Using r2SCAN+D3(BJ)-ATM in the unnamed code, I searched for the pressure that brings the lattice parameter a of Sc3GaO6 (R3) to 5.202 Å, within 0.006 Å. The settings are limited to 0, 5, 10 and 20 GPa, so any run has to use one of them.

I started at 0 GPa, which gave 5.275 Å. The value so far is too high. Since pressure usually shortens the lattice parameters, I moved to 5 GPa, which gave 5.237 Å.

Following a straight line through the last two runs leads to about 9.6 GPa. The nearest available setting, 10 GPa, gave 5.204 Å. Since this lies within the tolerance, no further runs were needed. The search took three runs in total.